At which strain along [0001] under uniaxial stress does Al2O3 (R3m) reach a maximum zone-centre phonon frequency without LO shift of 830.20 cm⁻¹, within 0.60 cm⁻¹? We determine this by PBE calculations with Quantum ESPRESSO. The runs can only be carried out at the following settings: 0, +0.8, +1.6 and +2.4 %.

We begin with 0 %, which yields 820.91 cm⁻¹.

Because the opening run was made at an extreme setting and already gave a value that is too low, the search can only move in one direction. We continue with +0.8 %, which yields 825.60 cm⁻¹.

Drawing a straight line through the last two results, we expect the target near +1.58 %. The closest setting we can use is +1.6 %. It gives 829.84 cm⁻¹.

This lies within the tolerance around the target of 830.20 cm⁻¹, so the search ends after three runs.